**The transverse speed of sound of CdF2 (fluorite) as a function of the pressure**

At which pressure does the transverse speed of sound of CdF2 (fluorite) come to 2.308 km/s, within 0.006 km/s? This question is answered here with PBEsol calculations in Quantum ESPRESSO. Only the settings 0, 2.5, 5 and 10 GPa were available for the runs.

The first run, at 0 GPa, gives 2.218 km/s.

A value below the target was obtained in the first run, which used a setting at one end of the range. The search is therefore continued on the one remaining side, with 5 GPa. The result is 2.306 km/s. Since this result lies within the tolerance, the search was complete after two runs.